We searched for the biaxial strain in its plane that brought the film height of TiCdNiTe4 (single layer) to 10.65 Å, within 0.01 Å, using PET-OMat-S calculations performed with UPET 0.3.1. The grid of settings comprised 0, +0.5, +1 and +1.5 % only.

The first run, at 0 %, gave 10.75 Å.

The starting run was made at the end of the available range, and its value was too high. Only settings on one side were left, and +1 % was tried next. It gave 10.63 Å.

The runs at 0 % and +1 % lay on either side of the target. The next calculation, at +0.5 %, gave 10.69 Å.

No available setting reproduced the target of 10.65 Å within the tolerance. It lay between the results for the neighbouring settings +0.5 % and +1 %. The better of these was +1 %, with 10.63 Å, and a straight line through both results crossed the target at approximately +0.83 %.